Finding a crystal with a given density among crystals of space group P-6 that contain phosphorus

We searched 11 crystals of space group P-6 that contain phosphorus for one with a density of 8.0 g/cm³, within 0.2 g/cm³. Each candidate was calculated in turn with PBEsol in Quantum ESPRESSO 7.5.

The table gives the mean atomic mass, known beforehand for all candidates.

```
candidate   mean atomic mass (u)
Al3As8P3                      55
Ta2NbP3                       91
Ca6Ag6As5P                    72
Si3Ge3P8                      39
Mn3Ni3AsP2                    53
TaNbP2                        84
Ni6As2P                       59
Si3Pb3P8                      68
Si3Sn3P8                      49
Ni6AsP2                       54
Ca3Ag3AsP2                    65
```

Earlier results for crystals of space group P-6 that contain phosphorus show that those with a higher mean atomic mass mostly have a higher density. We used this to guide the choice.

The first candidate is Ca6Ag6As5P. Its density is 5.9 g/cm³. The result falls short of the target. TaNbP2, with its higher mean atomic mass of 84 u, gives 7.9 g/cm³. With 7.9 g/cm³, TaNbP2 meets the target. This took two runs.